Searching crystals that contain niobium for a target formation energy

We search 15 crystals that contain niobium for a formation energy of -0.5081 eV/atom, with a tolerance of 0.0300 eV/atom. Candidates are calculated one by one using rev-vdW-DF2 in VASP.

The mean atomic mass needs no new calculation. Its values for all candidates are:

| candidate | structure | mean atomic mass (u) |
|---|---|---|
| NbSbBr | P-6m2 | 98 |
| NbW | CsCl type | 138 |
| NbSn2SbO6 | Amm2 | 55 |
| Hf2NbTe6 | P-31m | 135 |
| Ti2NbSe4S2 | P3m1 | 63 |
| Nb4Te7S | P3m1 | 108 |
| NbFeSe2O2 | P2/m | 56 |
| TiNbW2Se8 | Pmm2 | 95 |
| Nb3ReS8 | P-6m2 | 60 |
| Zr2HfNbSe8 | P2/m | 90 |
| NbReSe3S | P3m1 | 91 |
| Nb3Ni3Si2GeSn | Pm | 70 |
| ZrHfNb2Se8 | P2/m | 91 |
| NbRuSe4 | P-6m2 | 85 |
| NbReSe2S2 | P3m1 | 84 |

Within crystals that contain niobium, earlier results show that the formation energy is mostly higher when the mean atomic mass is higher. Candidates are chosen with this in mind.

1. The search begins with NbFeSe2O2, which gives -1.1670 eV/atom.
2. We need a higher value and therefore a higher mean atomic mass. The next candidate, TiNbW2Se8 (95 u), yields -0.7184 eV/atom.
3. The last two results, joined by a straight line, point to a mean atomic mass near 113 u. Running Nb4Te7S, whose mean atomic mass of 108 u is the nearest among those left, gives -0.5131 eV/atom.

This is the crystal the search was looking for.